## Finding the pressure that gives CoSbS3 (P4mm) a chosen volume per atom

Calculations with PET-MAD-S 1.6 in UPET are used to find out at which pressure the volume per atom of CoSbS3 (P4mm) equals 18.74 Å³, within 0.09 Å³. Only the following settings are available for runs: 0, 2.5, 5 and 7.5 GPa.

We begin at 0 GPa and obtain 19.36 Å³. Because pressure lowers the volume per atom, a result that is too high points toward 2.5 GPa. Running at 2.5 GPa, we obtain 18.69 Å³. The value falls within the tolerance, so no further runs are needed. In all, the search took two runs.